An effective hole mass of 0.665 mₑ, within 0.070 mₑ, is looked for among 14 crystals that contain cadmium. Candidates are calculated singly with PBE in CP2K 2026.2.

Values of band gap, known for each candidate from previous calculations, are summarised in the following table.

```
candidate       structure  band gap (eV)
GaInCdSe4             I-4           1.07
CaZnCdS3             P3m1           1.48
Nb2ZnCdS7              C2           0.78
ScCd2CuS4           I-42m           1.14
Zn2Cd4Te3Se3           Cm           0.45
Zn3Cd3Se2S4          P3m1           0.67
CaMg2CdS4              Cm           2.34
CdPbSe2              P3m1           0.95
CdPbTeSe             P3m1           0.68
CdPb3Se4             C2/m           0.75
CdCl2              rutile           2.14
Zn3Cd5SeS7           P3m1           0.62
CdS           zinc blende           1.02
Mg4ZnCdO6           P-3m1           1.90
```

The candidates were chosen with the help of a trend seen in earlier results for crystals that contain cadmium: where the band gap is larger, the effective hole mass is mostly larger as well.

1. For Zn2Cd4Te3Se3, the first candidate, an effective hole mass of 0.150 mₑ is calculated.
2. Too low a value is found, so the search moves to a larger band gap. For CdPbSe2, with 0.95 eV, 0.645 mₑ is obtained.

The target of 0.665 mₑ is met within the tolerance, so this crystal is the one that was looked for.